### Search over pressure for a set Fermi velocity of Ta (bcc)

Search for the pressure that brings the Fermi velocity of Ta (bcc) to 6.17 ×10⁵ m/s, within 0.03 ×10⁵ m/s, using AM05 calculations in VASP. Only 0, 5, 10 and 20 GPa can be run, and nothing else is available.

Began at 5 GPa and got 6.34 ×10⁵ m/s. The value is too high, but a single run gives no direction. Tried 0 GPa next and got 6.17 ×10⁵ m/s. Inside the tolerance, so search finished. Total: two runs.